Our question concerns Sn2CO6 (C222): what pressure brings its lattice parameter c to 6.08 Å, give or take 0.02 Å? To find out, we run PET-OMat-S calculations in UPET. You are limited to the settings 0, 3, 6 and 12 GPa, and no runs can be made at values in between.

Our first run is at 12 GPa, and it comes out at 6.57 Å. Since the first run already sat at an end of the range and came out too high, the search can only move the other way. 6 GPa gives 6.38 Å. If we draw a straight line through the two most recent results, it meets the target near −3.5 GPa. We therefore run at 0 GPa, the closest setting we can use, and get 6.08 Å. The result is within the accepted tolerance, so we can stop.